We want to find the biaxial strain in the (0001) plane at which InF3 (R-3c) has an in-plane stress of -0.239 GPa, within 0.020 GPa. To find it, we use calculations with PBEsol, carried out in Quantum ESPRESSO. Calculations are available only at the following settings: -1.5, -0.75, +0.75 and +1.5 %.

Our starting point is -0.75 %, which gives -0.116 GPa. The value so far is too high. Since more stretching needs more tensile stress, the next setting should lie on the side this indicates, so we try -1.5 %. It gives -0.225 GPa. This is within the tolerance of the target, so the search ends here.